The minimum direct gap we want: a search through crystals that contain cadmium

The task is to find, among 11 crystals that contain cadmium, one whose minimum direct gap is 1.7 eV, within 0.1 eV. I calculate candidates one by one with MS2 in VASP. Before these calculations, PBEsol serves to relax the crystal structures.

The table below lists the mean atomic mass of each candidate, which is already known.

```
candidate,mean atomic mass (u)
Zn4CdS5 (P3m1),53.4
In2CdGeO6 (R3),51.1
ZnGa4CdO8 (F-43m),41.8
CdSO4 (Pmn2_1),34.7
SrCdNF (R3m),58.3
CdZnS2 (P3m1),60.5
LiCd5O3F5 (R3m),50.9
CdFe2O4 (I4_1/amd),41.2
CdSe (wurtzite),95.7
CdF2 (fluorite),50.1
Ca2MgCdI2N2 (Cmm2),62.3
```

Earlier results for crystals that contain cadmium show that those with a higher mean atomic mass mostly have a smaller minimum direct gap, and I use that to guide the choice.

My first calculation is for CdSe and gives 1.0 eV. The result falls short, so a crystal with a lower mean atomic mass comes next. For CdZnS2 (60.5 u) I get 1.7 eV. This meets the target 1.7 eV within the tolerance, and the search ends with this crystal.